Search among crystals that contain hafnium for a specified bulk modulus

The aim is to identify, among 15 crystals that contain hafnium, one whose bulk modulus equals 232.40 GPa within 6.00 GPa. Each candidate is calculated separately in UPET using PET-OMat-S.

Earlier calculations provide the formation energy for every candidate, as given in the following table.

| candidate | structure | formation energy (eV/atom) |
|---|---|---|
| Hf2NiPtSn2 | R3m | −0.79 |
| HfTa3Si2 | Fmm2 | −0.59 |
| ZrHfCN | Pm | −1.44 |
| HfSi2Ge2C | Imm2 | 0.13 |
| ZrHfSi3Ge | Cm | −0.57 |
| HfPdSi2 | Pmc2_1 | −0.48 |
| Zr3Hf2TiC2N4 | Amm2 | −1.52 |
| Hf4Tl3 | P6/mmm | 0.20 |
| Hf2TiCrN4 | P2/m | −1.43 |
| HfVW2Si4 | Pm | −0.26 |
| HfTi7Si8 | Pm | −0.77 |
| HfTi4C2N3 | R3m | −1.43 |
| HfCo2WSi2 | Pmc2_1 | −0.64 |
| HfMo2 | cubic Laves | −0.16 |
| HfRh3 | Cu3Au type | −0.75 |

For crystals that contain hafnium, previous results show a tendency for the bulk modulus to be lower where the formation energy is higher. This is used to guide the search.

Hf2TiCrN4 is taken as the starting candidate, and its bulk modulus is found to be 226.31 GPa. This lies below the target. With its lower formation energy of −1.52 eV/atom, Zr3Hf2TiC2N4 is calculated next and gives 237.93 GPa. This is close enough to the target of 232.40 GPa, and the search concludes with this crystal after two runs.